Our target is a density of 7.887 g/cm³ for PtS2 (CdI2 type), with a tolerance of 0.040 g/cm³. The setting we vary is the biaxial strain in the (10-10) plane, and each run uses HSE06+D3 in VASP. Calculations are available only at the following settings: -3, -1.5, 0, +1.5 and +3 %.

The first run, at 0 %, gives 7.755 g/cm³. So far the result is too low, and stretching a crystal usually lowers its density. The search therefore moves to -1.5 %, on the side that corrects this, and obtains 7.890 g/cm³. This meets the target within the tolerance, and the search is complete after two runs. From interpolation between the runs, the setting for exactly 7.887 g/cm³ is about -1.47 %.